**A worked example: share of Si replaced by Ge and the lattice parameter c of ZrSi2 (Cmcm)**

For ZrSi2 (Cmcm), we look for the share of Si replaced by Ge that gives a lattice parameter c of 7.7988 Å (within 0.0100 Å). Calculations with r2SCAN+SOC in the unnamed plane-wave code will tell us. Runs are possible at 0, 12.5, 62.5, 87.5 and 100 %, and at no other setting.

Our starting point is 100 %. There the value is 7.8445 Å.

The first run sat at the edge of the available settings. Its result was too high, so every remaining candidate lies on one side. We try 62.5 % and get 7.7971 Å. That is within the tolerance, so the search ends.